One candidate at a time, the density of 10 crystals that contain titanium is calculated with PBE+D3(BJ) in VASP until one comes to 3.5 g/cm³ within 0.1 g/cm³. The table gives the known mean atomic mass for every candidate.

| candidate | mean atomic mass (u) |
|---|---|
| ZrTiSe4 (P-3m1) | 75.83 |
| Hf3TiS8 (P2/m) | 69.98 |
| Hf3TiS8 (P-3m1) | 69.98 |
| TiNiCl6 (R3) | 39.91 |
| TiSnI8 (P2) | 118.18 |
| HfTi3N4Cl4 (Cmm2) | 43.33 |
| TiW3SeS7 (P3m1) | 75.23 |
| TiWTe2S2 (P3m1) | 91.84 |
| Ti2IBrN2 (Pmm2) | 55.09 |
| TiPt2Te5Se (P3m1) | 128.33 |

The choice is guided by earlier results for crystals that contain titanium: where the mean atomic mass is higher, the density is mostly higher too.

The search starts with Hf3TiS8 (P-3m1), which gives 5.6 g/cm³. As the value is above the target, HfTi3N4Cl4 is chosen next for its lower mean atomic mass of 43.33 u. It yields 4.2 g/cm³. A straight line through the last two results puts the target at a mean atomic mass of about 30.00 u. Of those left, TiNiCl6 comes nearest (39.91 u) and gives 3.0 g/cm³. Search closed without a match. On the results so far and the rule guiding the search, the wanted crystal should have a mean atomic mass between 39.91 u and 43.33 u, but none of the untried candidates falls within that range. The nearest result was that of TiNiCl6, at 3.0 g/cm³.